The aim is the biaxial strain in the (11-20) plane at which In2O3 (R-3c) has an in-plane stress of 1.855 GPa (tolerance 0.400 GPa). Runs were done with LDA in CP2K. The setting can only take the values -1.5, -0.75, +0.75 and +1.5 %.

At +1.5 % the result is 3.501 GPa. Current result: too high. More stretching needs more tensile stress, so the correction points one way, and +0.75 % is the next run. It gives 1.800 GPa. That is within the tolerance of the target, so the search stops here after two runs. Interpolated between the runs, 1.855 GPa exactly corresponds to about +0.774 %.